The question was which of these 11 crystals of four elements reaches a minimum direct gap of 3.38 eV, give or take 0.10 eV. I worked through them one by one with HSE06@PBE in GPAW. The structures themselves come from an earlier relaxation with r2SCAN. These are the candidates, each with its known mean atomic mass:

| candidate | structure | mean atomic mass (u) |
|---|---|---|
| AlInAsP | Cm | 61.9 |
| Ba3SrNb2O9 | P6_3/mmc | 55.3 |
| AlGaAg2Te4 | I-4 | 102.9 |
| KAs4IO6 | P6/mmm | 46.8 |
| CsNaBeF4 | P6_3 | 34.4 |
| Hf3Si6Ge3N16 | P1 | 40.9 |
| Mg5PbSe3S3 | Cm | 55.2 |
| TaSn2BiO6 | Amm2 | 72.3 |
| Cs2PdPt2Se4 | Fmmm | 119.8 |
| Zn3SiGe2N6 | C2/m | 37.8 |
| SiGeSn2O8 | Pmmm | 38.8 |

Earlier results for crystals of four elements show that those with a higher mean atomic mass mostly have a smaller minimum direct gap, so I used that to guide my choice.

The first crystal I calculated was Hf3Si6Ge3N16, which gave 4.34 eV. Too high. Next I took Ba3SrNb2O9, whose mean atomic mass is higher (55.3 u), and got 5.32 eV. This didn't follow the rule: Ba3SrNb2O9 took me further from the target. Evidently mean atomic mass doesn't decide everything, so I continued. Being too high, the value called for a crystal with a higher mean atomic mass. TaSn2BiO6, at 72.3 u, was chosen and gave 3.43 eV. So this one fits, and I did not need to look further.